Films with (11-20) faces that contain selenium with a given ionisation energy

The search seeks, among 9 films with (11-20) faces that contain selenium, one with an ionisation energy of 5.408 eV to within 0.070 eV, calculating each candidate in turn with PBEsol in CP2K. The table lists the band gap of each candidate as obtained in earlier calculations.

| candidate | crystal structure | film | band gap (eV) |
|---|---|---|---|
| La2MgHfSeO5(11-20) | – | 11 Å, Se at the surface | 2.701 |
| GeSnTeSe(11-20) | R3m | 4.2 Å | 0.750 |
| GaCuSeS(11-20) | P3m1 | 7.7 Å | 0.665 |
| MgZn3Se2S2(11-20) | P3m1 | 3.9 Å | 2.991 |
| Zn4Te2SeS(11-20) | P3m1 | 6.1 Å | 2.148 |
| Pb2TeSe(11-20) | R-3m | 4.4 Å | 1.170 |
| Sn3Te2Se(11-20) | P-3m1 | 8.7 Å | 0.367 |
| ZnHg4Se5(11-20) | R3m | 8.5 Å | 0.750 |
| Rb3Sr3Se2C3O7F3(11-20) | – | 8 Å, Se at the surface | 2.745 |

For films with (11-20) faces that contain selenium, earlier results indicate that the ionisation energy mostly rises with the band gap: a larger band gap usually means a higher ionisation energy. This informs the selection. Calculation begins with La2MgHfSeO5(11-20), whose ionisation energy is 6.867 eV. Too high, so the search turns to a smaller band gap, choosing ZnHg4Se5(11-20) (0.750 eV), which gives 5.383 eV. This crystal meets the criterion, and the search concludes after two runs.